I searched for the share of Ca replaced by Ba at which the volume per atom of CaClF (P4/nmm) is 21.46 Å³, give or take 0.30 Å³, using WC in SIESTA 5.4.2. Only 0, 25, 75 and 100 % are available as settings for these runs.

The run at 0 % came first, with 16.80 Å³. Because the starting run was at the edge of the settings and fell short, the candidates narrowed to one side. Running 25 % gave 18.54 Å³.

Drawing a straight line through the last two results puts the target near 67 %, so I went to the closest setting, 75 %, and got 21.56 Å³. With that, the target of 21.46 Å³ is met within the tolerance, and the search is done.

All of the runs above are collected here in the order I ran them.

| share replaced (%) | volume per atom (Å³) |
|---|---|
| 0 | 16.80 |
| 25 | 18.54 |
| 75 | 21.56 |